At which biaxial strain in the (100) plane does the band gap of CuSnH12N2O6 (P-1) reach 2.057 eV, within 0.006 eV? Calculations with MS2 in GPAW 26.7.0 answer this. The crystal structures had been relaxed with r2SCAN+D3(BJ) before these calculations. We can compute results at -3, -1.5, 0, +1.5 and +3 %, and at no other setting.

First, a run at −3 %. It gives 1.968 eV. The search started from an extreme setting. That run gave a value that was too low. All remaining settings therefore lie on one side. The next choice was −1.5 %, which gave 2.002 eV. The last two runs define a straight line. It meets the target near +0.9 %. The nearest setting we can use is +1.5 %, which gives 2.058 eV. This is close enough to the target of 2.057 eV. The search stops here.